Among 11 single layers, one with an effective electron mass of 0.40 mₑ within 0.01 mₑ is sought. The calculations use PBE+D3(BJ) in Quantum ESPRESSO, one candidate at a time. From earlier calculations, minimum direct gap is already known for each candidate:

```
candidate     minimum direct gap (eV)
ZnCdBr2Cl2                      3.601
In3Se2S                         1.819
CaBiS2F                         0.790
ZnCdBr4                         3.347
HgPbTe2                         0.539
Bi2Sb4Te3Se6                    1.133
Bi2S2O                          0.961
PbI2                            2.928
Bi2Se3                          1.315
Cd2SbPS6                        1.582
CaH2O2                          3.705
```

In earlier results for single layers, minimum direct gap and effective electron mass mostly rise together: a larger minimum direct gap goes with a larger effective electron mass. This guides the choice.

The search begins with ZnCdBr4, which gives 0.35 mₑ. The value lies below the target. A candidate with a larger minimum direct gap is needed. ZnCdBr2Cl2, at 3.601 eV, gives 0.40 mₑ. This crystal is the one that was looked for, and the search ends here.